We search for the strain along [1-100] under uniaxial stress that brings the static permittivity of LiNbO3 (R3c) to 33.72, with a tolerance of 0.10. Each run uses r2SCAN in the unnamed plane-wave code. The choice of settings is limited to -3, -2, -1 and 0 %.

We start at 0 % and obtain 34.29.

The first result, taken at an end of the range, was too high. This leaves only one direction open. Running with -1 % gives 33.74. The deviation from the target of 33.72 is within the tolerance, so no further runs are needed.